The aim is a maximum zone-centre phonon frequency without LO shift of 330.8 cm⁻¹, within 20.0 cm⁻¹, among 10 crystals of four elements. Each candidate gets its own MACE-MPA-0 calculation in MACE.

Known mean nearest-neighbour distances of the candidates, taken from earlier calculations:

| candidate | mean nearest-neighbour distance (Å) |
|---|---|
| CoNiPdSi6 (Imm2) | 2.3506 |
| TiAlCuIr (F-43m) | 2.6428 |
| AlGa3In4N8 (Pm) | 1.9985 |
| Ba3Ta2SnO9 (P-3m1) | 2.2033 |
| Ba2Zr3SnO9 (P4/mmm) | 2.2851 |
| Rb4AuRhC4 (P-3m1) | 2.1727 |
| In2CuGeO6 (P-6m2) | 1.9722 |
| HfTiCo4Ge4 (Cmmm) | 2.4236 |
| Ba3ZrHf2O9 (P4/mmm) | 2.2788 |
| CsSrI2Cl (P4/mmm) | 3.3022 |

Among crystals of four elements, a larger mean nearest-neighbour distance has mostly gone with a lower maximum zone-centre phonon frequency without LO shift in earlier results, so the choice is made with that in mind. First candidate: Ba3ZrHf2O9, with a maximum zone-centre phonon frequency without LO shift of 735.8 cm⁻¹. With the value too high, TiAlCuIr comes next for its larger mean nearest-neighbour distance of 2.6428 Å, and it gives 285.6 cm⁻¹. Too low. Next is HfTiCo4Ge4, which has a smaller mean nearest-neighbour distance (2.4236 Å), giving 340.8 cm⁻¹. Found it. This crystal meets the tolerance after three runs.